Which of 12 crystals that contain oxygen has a volume per atom of 18.42 Å³, within 1.00 Å³? We calculate the volume per atom with PBE in the unnamed plane-wave code, one candidate at a time.

The table below gives the known mean atomic mass of each candidate.

```
candidate  structure  mean atomic mass (u)
La3LuO2       I4/mmm                 103.9
SiO2            I4/m                  20.0
CdSb2O2       P6/mmm                  77.6
ZrSi3O8        P-42m                  25.3
TiO2        P4_2/nmc                  26.6
Mg2CdO3        P-3m1                  34.8
ZrO2            Pbcm                  41.1
SnO          WC type                  67.4
Bi2Te2O        P-4m2                 137.8
VO2           rutile                  27.6
BaSr2O2         Fmmm                  68.9
PbO3           Fm-3m                  63.8
```

Earlier results for crystals that contain oxygen show that those with a higher mean atomic mass mostly have a larger volume per atom. We use this to guide the choice.

1. First candidate: ZrSi3O8. Its volume per atom is 13.20 Å³.
2. We are below the target. So we look for a higher mean atomic mass. Mg2CdO3, at 34.8 u, gives 10.93 Å³.
3. The rule of thumb fails for Mg2CdO3. Its result is further from the target. Other things matter besides the mean atomic mass. We go on. We are below the target. So we look for a higher mean atomic mass. PbO3, at 63.8 u, gives 11.08 Å³.
4. Too low. The next candidate should have a higher mean atomic mass. We choose CdSb2O2, whose mean atomic mass is 77.6 u, and get 22.15 Å³.
5. Using a straight line through the last two results, we aim for a mean atomic mass near 73.0 u. The best match left is BaSr2O2, at 68.9 u. It gives 41.18 Å³.
6. For BaSr2O2, the value went the wrong way. The rule of thumb did not hold here. The mean atomic mass is only part of the story, so we continue. We are above the target. So we look for a lower mean atomic mass. SnO, at 67.4 u, gives 18.95 Å³.

This is the crystal we were looking for.